Steering Ta (bcc) towards a target c-axis Drude plasma energy through the biaxial strain in the (001) plane

The aim here is to find the biaxial strain in the (001) plane at which Ta (bcc) has a c-axis Drude plasma energy of 9.210 eV, give or take 0.010 eV, using calculations with PBEsol in the unnamed code. The choice is limited, as the calculations can be carried out only at -1.5, -0.75, +0.75 and +1.5 %.

A first calculation at -0.75 % comes out at 9.005 eV. This is below the target, but one run alone cannot say in which direction to move. A second run at +0.75 % gives 9.153 eV. The linear estimate from the two latest runs is about +1.33 %. Running at +1.5 %, the nearest possible setting, gives 9.203 eV. That is within the tolerance, so the search stops here.